Finding the strain along [0001] under uniaxial stress at which In7As2P5 (R3m) reaches a target mean nearest-neighbour distance

We look for the strain along [0001] under uniaxial stress that brings the mean nearest-neighbour distance of In7As2P5 (R3m) to 2.6165 Å (tolerance 0.0020 Å), using MACE-MPA-0 in MACE. Runs are possible only at -2.4, -1.2, 0, +1.2 and +2.4 %.

At 0 %, the first result is 2.5999 Å. The current result is too low. It is known that stretching a crystal usually moves its atoms apart. This points to +2.4 %, which gives 2.6161 Å. With this result inside the tolerance, the search ends. It takes two runs in all.